The question was which of these 13 films with (100) faces has a band gap of 1.563 eV, give or take 0.200 eV. I ran the candidates one by one with r2SCAN in VASP.

These are the mean nearest-neighbour distances from earlier calculations, one per candidate.

```json
[
  {"candidate": "SnSiO4(100)", "crystal structure": "Pmn2_1", "film": "7.4 Å", "mean nearest-neighbour distance (Å)": 1.816},
  {"candidate": "Ga3Sb2As(100)", "crystal structure": "I-4m2", "film": "4.2 Å", "mean nearest-neighbour distance (Å)": 2.513},
  {"candidate": "Ga2InAs2P(100)", "crystal structure": "Imm2", "film": "6.1 Å", "mean nearest-neighbour distance (Å)": 2.413},
  {"candidate": "AlCuAg(100)", "crystal structure": "I4mm", "film": "6.3 Å", "mean nearest-neighbour distance (Å)": 2.536},
  {"candidate": "LaIrGe3(100)", "crystal structure": "I4mm", "film": "6.6 Å", "mean nearest-neighbour distance (Å)": 2.579},
  {"candidate": "TaAlO4(100)", "crystal structure": "C2/m", "film": "17.4 Å", "mean nearest-neighbour distance (Å)": 1.861},
  {"candidate": "PtIrGe2(100)", "crystal structure": "Pmn2_1", "film": "7.4 Å", "mean nearest-neighbour distance (Å)": 2.435},
  {"candidate": "K2PbPCl(100)", "crystal structure": "Cmmm", "film": "13.1 Å", "mean nearest-neighbour distance (Å)": 2.996},
  {"candidate": "SnO2(100)", "crystal structure": "Pbcn", "film": "9.5 Å", "mean nearest-neighbour distance (Å)": 2.013},
  {"candidate": "HfTiO4(100)", "crystal structure": "I-4m2", "film": "3.9 Å", "mean nearest-neighbour distance (Å)": 1.894},
  {"candidate": "Sc3Al2N5(100)", "crystal structure": "C2/m", "film": "17.6 Å", "mean nearest-neighbour distance (Å)": 2.050},
  {"candidate": "GaTlTe2(100)", "crystal structure": "I4/mcm", "film": "8.4 Å", "mean nearest-neighbour distance (Å)": 2.845},
  {"candidate": "ZrSiS(100)", "crystal structure": "P4/nmm", "film": "8.8 Å", "mean nearest-neighbour distance (Å)": 2.567}
]
```

Earlier results help here. For films with (100) faces, those with a larger mean nearest-neighbour distance mostly show a smaller band gap. So the mean nearest-neighbour distance guides the search. The first candidate was Ga3Sb2As(100). Its band gap came out at 1.002 eV. Too low. Next was PtIrGe2(100), with a smaller mean nearest-neighbour distance of 2.435 Å. The result was 0.000 eV. The rule of thumb failed for PtIrGe2(100). Its result moved away from the target, so mean nearest-neighbour distance doesn't decide everything. The search went on. We are below the target, so I chose SnO2(100), which has a smaller mean nearest-neighbour distance (2.013 Å). The calculation gives 1.698 eV. That matches 1.563 eV within the tolerance. This is the one. It took three runs.